We determine the biaxial strain in the (001) plane for which the band gap of Ga2O3 (C2/m) equals 2.250 eV within 0.020 eV, and we do so by running PBEsol calculations in VASP. The calculations are possible at -1.2, 0, +1.2 and +2.4 % and at no other setting.

At 0 %, our first run yields 2.207 eV. Because the result is too low and one run gives no direction, we add a run at +1.2 %, which yields 2.051 eV.

Since the last step moves the result away from the target, we turn around and run at -1.2 %. It yields 2.316 eV. The target of 2.250 eV lies between the results for -1.2 % and 0 %, two neighbouring settings, but neither result falls within the tolerance. The closest is 0 %, with 2.207 eV. A straight line between the two results reaches the target at about -0.5 %.